Using PBEsol in the unnamed code, I looked for the pressure at which the lattice parameter b of ZrTi2Pb3O9 (Cmmm) equals 16.7066 Å to within 0.0100 Å. Only the following settings could be computed: 0, 2.5, 5 and 7.5 GPa.

My first run, at 0 GPa, gives 16.9358 Å. So far the value was too high. It is well established that pressure usually shortens the lattice parameters, so the next setting to try was 2.5 GPa, and it gave 16.8515 Å. The linear estimate from the last two runs is about 6.8 GPa. The nearest setting I can use is 7.5 GPa, which gives 16.7032 Å. That result lies within the tolerance, so three runs were all it took.